The aim was to find which of 15 crystals that contain zinc had a formation energy of -0.5217 eV/atom, within 0.1000 eV/atom. The formation energy was calculated for one candidate at a time with WC in GPAW.

Values of volume per atom for all candidates were available from earlier calculations and are tabulated below.

```
candidate      structure  volume per atom (Å³)
HgZnTe2           P6_3mc                31.087
HfZnO3               R-3                11.473
Zn2SeS              R-3m                17.080
BaSrZnWO6          F-43m                12.870
Zn2HgTe2Se         I-4m2                27.966
HfZn2SnO6             R3                11.431
ZnAgN       half-Heusler                13.142
ZnCdSe2             P3m1                25.109
ZnAu3         Cu3Au type                16.574
NaZn2TlF6           Pmm2                13.339
ZnGeO3               R3c                 9.603
ZnSnSb2            I-42d                30.905
ZnO            rock salt                 9.708
HfZnO3               R3c                11.515
NaZnN       half-Heusler                12.236
```

Among crystals that contain zinc, a larger volume per atom had mostly gone with a higher formation energy in earlier results. The search used this as a guide, within crystals that contain zinc only.

For Zn2HgTe2Se, the first candidate, the result was -0.3681 eV/atom.

Above target, so the search moved to a smaller volume per atom: ZnCdSe2 (25.109 Å³) gave -0.5921 eV/atom.

This was the crystal sought, and the search for -0.5217 eV/atom ended after two runs.